Setting the density of Ga3AlN4 (P3m1) by strain along [0001] under uniaxial stress

The aim here is to find the strain along [0001] under uniaxial stress at which Ga3AlN4 (P3m1) has a density of 5.31 g/cm³, give or take 0.01 g/cm³. Each run uses PBE in VASP. Runs can be done only at -1, 0, +1 and +2 %, and at no other settings.

The first run, at 0 %, gives 5.28 g/cm³.

So far the result is too low, and stretching a crystal usually lowers its density. That points to −1 %, and the run there gives 5.32 g/cm³.

That falls within tolerance, which finishes the search in two runs.